## Screening of crystals that contain lithium for a chosen volume per atom

Which of 10 crystals that contain lithium reaches a volume per atom of 18.174 Å³? A deviation of up to 0.600 Å³ is accepted. The candidates are calculated one after the other, using SCAN in VASP. Known mean atomic masses of the candidates:

| candidate | structure | mean atomic mass (u) |
|---|---|---|
| LiNi2Sn | Heusler | 60.76 |
| Li2AgSb | Heusler | 60.88 |
| Li2CdSn | P-6m2 | 61.25 |
| LiAgO | half-Heusler | 43.60 |
| LiI | NiAs type | 66.92 |
| LiC | Immm | 9.48 |
| Li3La | Cu3Au type | 39.93 |
| Li2Be2SbAs | P-6m2 | 38.10 |
| NaLiTa2O6 | R3 | 48.78 |
| Li6CS | P-6m2 | 10.71 |

Earlier results cover crystals that contain lithium. Within this group, the volume per atom is mostly larger when the mean atomic mass is higher. This trend guides the next choice.

Run 1: LiC. Result: 11.572 Å³. The last result is too low. A crystal with a higher mean atomic mass is next. This is Li2Be2SbAs, with a mean atomic mass of 38.10 u. It gives 17.554 Å³. By a straight line through the last two points, the target needs a mean atomic mass of about 41.07 u. Of the remaining crystals, Li3La is closest with 39.93 u. It yields 27.822 Å³. After three runs, the search is closed without a result. By the guiding rule and the values obtained, the wanted crystal should have a mean atomic mass between 38.10 u and 39.93 u. No remaining candidate has a mean atomic mass in that range. The nearest value came from Li2Be2SbAs, at 17.554 Å³.